Which of 9 crystals that contain sulfur has a band gap of 1.571 eV, within 0.060 eV? We calculate the band gap for one candidate at a time. Each run uses GFN1-xTB in tblite 0.8.0. For all candidates, the mean atomic mass is known in advance. It is listed below.

| candidate | mean atomic mass (u) |
|---|---|
| ZrNbMo4S12 (Cm) | 52.93 |
| Zr2Se3S (P2_1) | 75.24 |
| NbMoS4 (P2/m) | 52.85 |
| TaW2MoS8 (P-6m2) | 75.09 |
| ZrW3S8 (P-6m2) | 74.94 |
| Zr4Se5S3 (P1) | 71.33 |
| W3SeS5 (Cm) | 87.87 |
| LiMo3S6 (P-3m1) | 48.72 |
| ZrTi3S8 (C222) | 40.94 |

Earlier data on crystals that contain sulfur help here. In these, the band gap is mostly larger where the mean atomic mass is higher. This tells us which candidate to try. We begin with ZrW3S8, which gives 0.175 eV. The result is below the target. The next candidate should have a higher mean atomic mass. We take W3SeS5, whose mean atomic mass is 87.87 u. It gives 1.696 eV. We are above the target. Next is Zr2Se3S, with a lower mean atomic mass of 75.24 u. Its result is 0.585 eV. The search ends here without a match. Based on the results so far and the rule that guided the search, the wanted crystal should have a mean atomic mass between 75.24 u and 87.87 u. None of the untried candidates has a mean atomic mass in that range. The closest result was that of W3SeS5, with 1.696 eV. The search took three runs in total.